**BaS (rock salt): the share of S replaced by Se that gives the wanted Debye temperature**

Calculations with PET-OMAD-S in UPET 0.3.1 are used to find the share of S replaced by Se at which BaS (rock salt) has a Debye temperature of 202.7 K, to within 2.0 K. Calculations are available for 0, 25, 50, 75 and 100 % only.

Starting at 25 %, a value of 233.9 K is obtained. The value is too high. Since one run does not show which way to go, a second run is made at 75 %, giving 211.5 K. The target is estimated at about 95 % by a straight line through the last two points. A run at 100 %, the nearest available setting, gives 203.3 K. The target is thus met within the tolerance after three runs.